Aim: among 15 crystals of space group R-3m, find one with a shear modulus of 77.6 GPa, within 3.0 GPa. Candidates are calculated one by one with PET-OMat-S in UPET.

Earlier calculations give the mean nearest-neighbour distance of each candidate:

```
candidate  mean nearest-neighbour distance (Å)
Hf2W2C3                                  2.204
V3Mo2N5                                  2.081
ZrHf5N8                                  2.118
NbMn                                     2.601
Sn5Te4Se                                 3.152
GePbCl4                                  2.881
RbBiTe2                                  3.320
Co3Ag3Sn2                                2.590
CeY                                      3.512
CoRu3Si8                                 2.399
Cu3Pt2                                   2.581
Y4MgScIr2                                3.059
CoMoSi4                                  2.327
Nb2SiC                                   2.340
Cu2SbBr                                  2.705
```

Earlier results for crystals of space group R-3m show that a larger mean nearest-neighbour distance mostly goes with a lower shear modulus, which guides the choice.

First up is Nb2SiC, at 36.5 GPa. Since the result falls short of the target, the next candidate is chosen with a smaller mean nearest-neighbour distance. This is V3Mo2N5, with a mean nearest-neighbour distance of 2.081 Å, and its calculation yields 97.9 GPa. The linear estimate from the last two results is a mean nearest-neighbour distance of about 2.167 Å. The closest remaining candidate is Hf2W2C3, at 2.204 Å: 88.4 GPa. A straight line through the last two results puts the target at a mean nearest-neighbour distance of about 2.344 Å. Of those left, CoMoSi4 comes nearest (2.327 Å) and gives 77.2 GPa. With this result the search has found its crystal, after four runs.